Which of 12 germanium-doped crystals that contain carbon has a gap between filled and empty levels of 3.5 eV, within 0.1 eV? To answer this, candidates are calculated one after another with PBEsol in VASP. Earlier calculations give the following values of distance to the site's neighbours for the candidates.

| candidate | crystal structure | defect | mean distance to neighbours (Å) |
|---|---|---|---|
| SnC | zinc blende | Ge-doped, cell of 32 atoms | 2.471 |
| Si5PbC6 | Cm | Ge-doped, cell of 24 atoms | 2.005 |
| Si4SnC5 | Cm | Ge-doped, cell of 30 atoms | 1.977 |
| LiHC2O2 | P-1 | Ge-doped, cell of 36 atoms | 1.523 |
| Al4C3 | R-3m | Ge-doped, cell of 28 atoms | 1.997 |
| Ag2CO3 | P2_1/m | Ge-doped, cell of 36 atoms | 1.734 |
| C | diamond | Ge-doped, cell of 54 atoms | 1.769 |
| Y3TlC | Pm-3m | Ge-doped, cell of 40 atoms | 3.413 |
| Si5SnC6 | Cm | Ge-doped, cell of 36 atoms | 1.998 |
| Si3SnC4 | P3m1 | Ge-doped, cell of 32 atoms | 1.991 |
| CO2 | P3_121 | Ge-doped, cell of 27 atoms | 1.729 |
| SiC | R3m | Ge-doped, cell of 40 atoms | 2.154 |

The choice was guided by earlier results for germanium-doped crystals that contain carbon, among which those with a larger distance to the site's neighbours mostly have a smaller gap between filled and empty levels.

Starting with Ge-doped CO2, the calculated gap between filled and empty levels is 5.2 eV. This is too high, so a crystal with a larger distance to the site's neighbours is next: Ge-doped SiC, whose distance to the site's neighbours is 2.154 Å. It gives 0.0 eV. The last two results give a linear estimate of about 1.868 Å for the distance to the site's neighbours. Among the candidates left, Ge-doped C is closest with 1.769 Å, and its result is 3.5 eV. The search stopped here, since this crystal gives the required value within the tolerance.